Using MACE-MPA-0 in MACE, we calculate the density of 11 crystals of space group I4/mmm that contain fluorine one by one until we find a value within 0.10 g/cm³ of 4.29 g/cm³.

For each candidate the mean atomic mass is known in advance. The values are as follows.

| candidate | mean atomic mass (u) |
|---|---|
| Cs2HgF4 | 77.5 |
| Cs2AuF4 | 77.0 |
| HfF2 | 72.2 |
| Cs2RbF3 | 68.0 |
| K2MnF4 | 29.9 |
| K2MgF4 | 25.5 |
| Rb3RuF6 | 47.1 |
| K2NiF4 | 30.4 |
| K2PdF4 | 37.2 |
| K2CoF4 | 30.4 |
| Mg3Br4F2 | 47.8 |

We rely on a trend seen earlier for crystals of space group I4/mmm that contain fluorine: where the mean atomic mass is higher, the density is mostly higher as well. This helps decide which candidate comes next. We start with K2PdF4. It gives 3.46 g/cm³. That is below the target, so the next candidate should have a higher mean atomic mass: Mg3Br4F2, whose mean atomic mass is 47.8 u. It gives 3.05 g/cm³. The rule of thumb failed for Mg3Br4F2, whose result moved away from the target. Mean atomic mass is only part of the picture, and the search goes on. To bring the value up toward the target, we try a higher mean atomic mass. Cs2RbF3, at 68.0 u, gives 4.23 g/cm³. This crystal falls within the tolerance of the target, so the search ends with it.